Finding the biaxial strain in the (001) plane that gives TiNbMoSi6 (P2) a chosen density

At which biaxial strain in the (001) plane does the density of TiNbMoSi6 (P2) come to 5.35 g/cm³? The tolerance is 0.01 g/cm³. To answer this, I ran PBEsol calculations in VASP 6.6.1. We were limited to runs at 0, +0.75, +1.5 and +2.25 %.

At 0 %, the first run gives 5.42 g/cm³. So far the result is too high. Since stretching a crystal usually lowers its density, the next setting should be +0.75 %. The run with +0.75 % gives 5.35 g/cm³. This is within the tolerance. The search is complete.